This search covers 10 crystals that contain fluorine. The goal is a density of states near the Fermi level of 0.67 states/eV per atom within 0.03 states/eV per atom, and candidates are calculated one after another using PBE+D3(BJ) in VASP 6.6.1.

For each candidate we already have the volume per atom from previous calculations, as listed here:

| candidate | volume per atom (Å³) |
|---|---|
| TaAsF (P3m1) | 16.3 |
| AgSiF6 (P-1) | 12.5 |
| CsTlF3 (cubic perovskite) | 21.5 |
| CdHgBiF (P-6m2) | 29.1 |
| AuBiNF (P3m1) | 18.7 |
| CuBiNF (P3m1) | 15.4 |
| WMoN2F2 (P-6m2) | 12.1 |
| ReAsF (P-6m2) | 14.7 |
| AgSbBr2F2 (P4mm) | 21.1 |
| WMoP2F2 (P-6m2) | 14.6 |

We rely on a trend seen earlier for crystals that contain fluorine: where the volume per atom is larger, the density of states near the Fermi level is mostly lower. This helps decide which candidate comes next.

We start with AuBiNF. It gives 0.43 states/eV per atom. The result falls short, so we pick CuBiNF, with a smaller volume per atom of 15.4 Å³. Its result is 0.63 states/eV per atom. According to a straight line through the two most recent results, the target corresponds to a volume per atom of about 14.7 Å³. The candidate closest to this value is ReAsF, with 14.7 Å³, and it produces 0.70 states/eV per atom. This is close enough to the target, and the search among the candidates ends here after three runs.